**Setting the maximum zone-centre phonon frequency without LO shift of TiN (rock salt) by strain along [110] under uniaxial stress**

The target is a maximum zone-centre phonon frequency without LO shift of 557 cm⁻¹ for TiN (rock salt), within 2 cm⁻¹. To find the strain along [110] under uniaxial stress that gives it, runs with MEAM in LAMMPS were made. Calculations can only be run at -3.6, -2.4, -1.2 and 0 %.

The search begins at 0 %, which gives 545 cm⁻¹.

A value that is too low, from a first run at an extreme setting, leaves settings on one side only. Next in line was −2.4 %, which gave 570 cm⁻¹.

The last two runs, joined by a straight line, point to about −1.2 %. Taking the nearest setting, −1.2 %, gives 558 cm⁻¹.

The target of 557 cm⁻¹ is met within the tolerance, and no further runs are needed.